Sought: a crystal among 8 crystals of space group P4/nmm that contain tellurium with a bulk modulus of 40.96 GPa, to within 2.00 GPa. Calculations use PBEsol in the unnamed plane-wave code, one candidate after another. Earlier calculations supply the formation energy for all candidates, which are listed here.

```
candidate,formation energy (eV/atom)
La2SbTe3,-1.36
KAgTe,-0.59
Na2Ag2TeSe,-0.55
ThBiTe,-0.94
NaAgTe,-0.52
ThAsTe,-1.19
ThSbTe,-1.07
ThInTe,-0.81
```

For crystals of space group P4/nmm that contain tellurium, earlier results show that the bulk modulus is mostly lower when the formation energy is higher, so the next candidate is chosen with that in mind.

Calculated first, ThAsTe gives a bulk modulus of 84.80 GPa.

The result is too high. Next is KAgTe, whose formation energy is higher at -0.59 eV/atom, and it gives 26.04 GPa.

By a straight line through the last two results, the target lies at a formation energy of roughly -0.74 eV/atom. Next is ThInTe (-0.81 eV/atom), with a result of 74.88 GPa.

Going by the results so far and the rule that guided the search, the wanted crystal should have a formation energy between -0.81 eV/atom and -0.59 eV/atom. None of the untried candidates lies in that range, so the search ends here. The closest result came from KAgTe, with 26.04 GPa.